# Finding the biaxial strain in the (0001) plane at which Zn8Se3S5 (P3m1) reaches a target in-plane stress

The question here is at which biaxial strain in the (0001) plane the in-plane stress of Zn8Se3S5 (P3m1) reaches 2.6 GPa, within 0.3 GPa, and we answer it with PET-MAD-S 1.6 calculations in UPET. We're limited here, because the only settings available for a run are -2, -1, +1 and +2 %.

We start at +1 %, which gives 1.4 GPa. The value so far is too low, and since more stretching needs more tensile stress, the next setting to try is +2 %, which gives 2.7 GPa. That is within the tolerance of the target, so the search stops here.